Calculations with PBEsol in VASP are used to find at which share of Al replaced by Ti the mean nearest-neighbour distance of AlN (rock salt) comes to 2.0611 Å, within 0.0030 Å. The available settings are 0, 25, 50, 75 and 100 %. No other settings can be run.

We start at 100 %. The result is 2.1032 Å. The search started at an end of the range. That result is too high. The remaining settings all lie on one side. We run 75 % next and obtain 2.0909 Å. Drawing a straight line through the last two results gives about 14 %. At 25 %, the nearest setting, the result is 2.0524 Å.

The target is bracketed by 25 % and 75 %. A run at 50 %, in between, gives 2.0609 Å. The result meets the target of 2.0611 Å within the tolerance. The search ends after four runs. By interpolation, a value of exactly 2.0611 Å corresponds to about 50.2 %.